Finding a crystal of chosen volume per atom among crystals that contain copper

Calculations with PBEsol in VASP 6.6.1 are run on one candidate at a time to find which of 10 crystals that contain copper has a volume per atom of 9.9 Å³, within 0.4 Å³.

The candidates are listed below with their mean atomic mass, which is already known.

```
candidate,mean atomic mass (u)
In2CuAu (P3m1),122.5
Cu2HgSnO4 (I-42m),63.8
BaCuO3 (P6_3/mmc),49.8
SmCuSn (P6_3mc),110.9
Nd2MgCu2 (P4/mbm),88.0
NiCu2Pt (Pmm2),95.2
Zn2Cu4GeSnSe8 (Amm2),75.5
CdCu2SiTe4 (I-42m),97.2
CaTi4Cu3O12 (Im-3),30.7
CoCuAu2 (C2/m),129.1
```

For crystals that contain copper, earlier data link a higher mean atomic mass to a larger volume per atom in most cases, and this steers the selection. Starting with SmCuSn, the calculated volume per atom is 22.4 Å³. The last result is too high, so a crystal with a lower mean atomic mass comes next: BaCuO3, at 49.8 u. It gives 13.4 Å³. That is too high. The next candidate has a lower mean atomic mass: CaTi4Cu3O12 (30.7 u), which gives 10.0 Å³. That matches the target of 9.9 Å³ within the tolerance, so this is the crystal looked for, found after three runs.